Share of Sb replaced by Bi required for a given volume per atom of Ca4Sb2O (I4/mmm)

This search looks for the share of Sb replaced by Bi that gives Ca4Sb2O (I4/mmm) a volume per atom of 26.387 Å³, allowing 0.040 Å³. All runs are done in VASP with r2SCAN. The available settings are restricted to 0, 25, 50, 75 and 100 %.

Run 1 is made at 100 %. Result: 26.552 Å³. The first run used the outermost setting and gave a value that is too high. Only settings on one side remain, so the next run uses 50 %. It gives 26.134 Å³. By a linear estimate through the last two points, the target lies at about 80 %. The next run uses 75 % and yields 26.377 Å³. This meets the target of 26.387 Å³ within the tolerance, and the search is complete after three runs.